Locating a crystal with a given Young's modulus among crystals of two elements

Which of 10 crystals of two elements has a Young's modulus of 89.4 GPa, within 10.0 GPa? This is found by calculations with PET-OMat-S+D3(BJ) in UPET, one candidate at a time. Values of mean nearest-neighbour distance from earlier calculations are available for all candidates. They are shown here.

| candidate | structure | mean nearest-neighbour distance (Å) |
|---|---|---|
| ZnS | zinc blende | 2.33 |
| ZnSe | zinc blende | 2.45 |
| HfS3 | P2_1/m | 2.33 |
| Gd2O3 | P-3m1 | 2.31 |
| BaSe | rock salt | 3.30 |
| SeS2 | C2 | 2.13 |
| La2Se3 | R-3m | 2.94 |
| CO2 | P4_12_12 | 1.38 |
| AlCl3 | R-3c | 2.34 |
| Si3N4 | P6_3/m | 1.73 |

For crystals of two elements, earlier results indicate that a larger mean nearest-neighbour distance mostly goes with a lower Young's modulus. The candidates are chosen with this in mind.

First, CO2 is calculated. The result is 319.8 GPa. The result is too high. A larger mean nearest-neighbour distance is therefore sought. ZnSe is chosen (2.45 Å), and it gives 71.8 GPa. By a linear estimate, a mean nearest-neighbour distance of about 2.37 Å is needed. The closest remaining candidate is AlCl3 (2.34 Å). The result is 84.3 GPa. The target of 89.4 GPa is met by this crystal. The search stops here.